The question for In2Ge2O7 (Fd-3m) is at which pressure its density reaches 7.145 g/cm³, within 0.007 g/cm³. We answer it with PET-MAD-S 1.6 calculations in UPET. The setup allows runs at 0, 1.5, 3 and 4.5 GPa only, and nothing in between.

At 0 GPa, the starting point, the result is 7.011 g/cm³. Our current value was too low. Physics helps here: pressure raises the density. That fixes the side of the next setting, 1.5 GPa, and the run there gave 7.058 g/cm³. Taking a straight line through the last two runs, we expect the target near 4.3 GPa. The run at 4.5 GPa, the nearest setting available, gives 7.148 g/cm³. This result is inside the tolerance, so the search is complete.